Which of 11 crystals of space group P3m1 reaches an effective hole mass of 0.16 mₑ within 0.02 mₑ? I address this with MS2 calculations in GPAW 26.7.0, one candidate after another.

I start from the minimum direct gap values of the candidates, known from earlier calculations and collected in the following table.

| candidate | minimum direct gap (eV) |
|---|---|
| Al3AsP2 | 2.877 |
| Al2GaAs3 | 1.568 |
| MgBeSe2 | 3.367 |
| GaBN2 | 3.130 |
| Mg3Te2Se | 2.540 |
| AlGa2AsP2 | 1.805 |
| MgZnSe2 | 2.085 |
| InBN2 | 0.839 |
| InAlSb2 | 0.805 |
| AlIn2AsP2 | 1.094 |
| Al3As2P | 2.838 |

Among crystals of space group P3m1, a larger minimum direct gap has mostly gone with a larger effective hole mass in earlier results, and I rely on this to choose among the candidates.

1. For the first candidate, MgBeSe2, the calculation gives 0.60 mₑ.
2. Too high. A crystal with a smaller minimum direct gap comes next, namely InBN2 at 0.839 eV, which gives 0.37 mₑ.
3. With the result above the target, I move to InAlSb2, whose minimum direct gap of 0.805 eV is smaller. The calculation gives 0.15 mₑ.

I therefore take this crystal as the one I was looking for, since its result meets the target within the tolerance. In total I made three runs.